### Finding a target minimum direct gap among crystals that contain lead

Here is how I searched the 11 crystals that contain lead for one with a minimum direct gap of 3.59 eV, to within 0.10 eV. Each minimum direct gap was calculated separately with r2SCAN in GPAW.

From earlier calculations, the volume per atom of each candidate is already known, as the table below shows.

| candidate | structure | volume per atom (Å³) |
|---|---|---|
| CsPbI3 | P4/mbm | 49.486 |
| PbZrO3 | cubic perovskite | 14.311 |
| SrPt2PbO6 | P-6m2 | 14.162 |
| Pb2TeS | P4/nmm | 30.817 |
| CaZr2PbO6 | P4/mmm | 14.059 |
| CsPbI3 | Cmcm | 46.998 |
| SrZr2PbO6 | Cmmm | 14.006 |
| K2PbF6 | Fm-3m | 17.098 |
| Pb2SeS | P-4m2 | 37.812 |
| ZnPbS2 | P3m1 | 26.131 |
| Cs2SnPbBr6 | Fm-3m | 40.646 |

The choice was guided by earlier results for crystals that contain lead, where those with a larger volume per atom mostly have a smaller minimum direct gap.

The first candidate was PbZrO3, with a minimum direct gap of 2.85 eV. That is too low, so next I took a crystal with a smaller volume per atom: SrZr2PbO6, whose volume per atom is 14.006 Å³. It gave 3.53 eV. That makes this crystal the one being looked for, and the search stops here.